This part asks at which biaxial strain in the (001) plane the volume per atom of AlGa2As2P (C2) comes to 21.971 Å³, with a tolerance of 0.030 Å³. To answer this, calculations were run with PBEsol in VASP. It should be kept in mind that runs are possible only at 0, +0.75, +1.5 and +2.25 %.

At +2.25 %, the first calculation gives 22.367 Å³. At this stage the value is too high. Since stretching a crystal usually gives it more volume, the search moved to +1.5 %, and the calculation there gave 22.204 Å³. A linear estimate from the last two runs gives about +0.43 %. The next run is therefore made at +0.75 %, the nearest available setting, and gives 22.037 Å³. Since the last step was in the right direction but too small, the next run is made at 0 %. The value there is 21.865 Å³. The target of 21.971 Å³ lies between the results for 0 % and +0.75 %, which are neighbouring settings, but neither result is within the tolerance. The closest is +0.75 %, with 22.037 Å³. A straight line between the two results reaches the target at about +0.46 %.